Tuning the effective hole mass of Sr2CaTi2O7 (I4mm) by biaxial strain in the (100) plane

The aim is to find the biaxial strain in the (100) plane that brings the effective hole mass of Sr2CaTi2O7 (I4mm) to 1.506 mₑ, to within 0.006 mₑ. Calculations use revPBE in SIESTA. Structural relaxation was done separately, with PBE. We can run at 0, +0.75, +1.5 and +2.25 % only.

At 0 %, the first result is 1.380 mₑ.
Because the first run already sat at one end of the range and came out too low, the search can only move to one side. With +0.75 %, the result is 1.394 mₑ.
Still short of the target, though in the right direction, we continue to +1.5 % and get 1.436 mₑ.
A straight line through the last two runs reaches the target at about +2.75 %. The nearest available setting is +2.25 %, which gives 1.504 mₑ.
The target of 1.506 mₑ is thus met within the tolerance after four runs.